The Fermi velocity of Nb2CN (P4/mmm) is to be brought to 7.590 ×10⁵ m/s, within 0.007 ×10⁵ m/s, by choosing the strain along [100] under uniaxial stress. Each run is a PBE calculation in VASP 6.6.1. The available settings are 0, +1.5, +3 and +4.5 %. Runs cannot be performed anywhere else.

Run 1 at 0 %: 7.610 ×10⁵ m/s. The first run, at the outermost setting, gave a value that is too high. With that, the search can only move in one direction. Next comes +3 %, with a result of 7.539 ×10⁵ m/s. A straight line through the two latest results meets the target near +0.8 %, so the next run is at +1.5 %: 7.575 ×10⁵ m/s. Neither 0 % nor +1.5 % gives a result within the tolerance, although the target of 7.590 ×10⁵ m/s lies between them and no setting exists in between. The closest result is that of +1.5 %, namely 7.575 ×10⁵ m/s. A straight line through the two results meets the target at about +0.9 %.

The runs described above are collected in the following table, in the order they were performed.

| strain (%) | mean Fermi velocity (×10⁵ m/s) |
|---|---|
| 0 | 7.610 |
| 3 | 7.539 |
| 1.5 | 7.575 |